A screen of crystals that contain arsenic for a desired Young's modulus

Among 13 crystals that contain arsenic, the search is for a crystal with a Young's modulus of 73.4 GPa, within 3.0 GPa, and the candidates are taken one by one and calculated with PET-OMat-S+D3(BJ) using UPET.

As a starting point, the table below collects the mean nearest-neighbour distance of each candidate, as obtained in earlier calculations.

<table>
<tr><th>candidate</th><th>mean nearest-neighbour distance (Å)</th></tr>
<tr><td>As4Se3S3 (Cm)</td><td>2.428</td></tr>
<tr><td>Sc4CdAs4S (R3m)</td><td>2.571</td></tr>
<tr><td>AlIn3SbAsP2 (Pm)</td><td>2.531</td></tr>
<tr><td>Bi5As3Te6 (Pm)</td><td>2.914</td></tr>
<tr><td>LaAsI6 (R3)</td><td>2.915</td></tr>
<tr><td>Ga4Sb2AsP (P-4m2)</td><td>2.498</td></tr>
<tr><td>Ga4B2Sb3As3 (P3m1)</td><td>2.387</td></tr>
<tr><td>TaAsBr8 (P2/m)</td><td>2.521</td></tr>
<tr><td>Al3SbAsP (Cm)</td><td>2.440</td></tr>
<tr><td>Bi2SbAsTe3Se3 (Pm)</td><td>2.888</td></tr>
<tr><td>AsPTeSe2 (Cm)</td><td>2.505</td></tr>
<tr><td>Al2GaAs3 (Cc)</td><td>2.455</td></tr>
<tr><td>Al2GaSb2As (P3m1)</td><td>2.557</td></tr>
</table>

For crystals that contain arsenic, earlier results indicate that a larger mean nearest-neighbour distance mostly comes with a lower Young's modulus. This relation is used to direct the search.

1. Starting with AsPTeSe2, the calculation gives a Young's modulus of 54.2 GPa.
2. Because the value is below the target, Ga4B2Sb3As3 is tried next, since its mean nearest-neighbour distance of 2.387 Å is smaller. It returns 71.4 GPa.

This is accordingly the crystal that the search set out to find.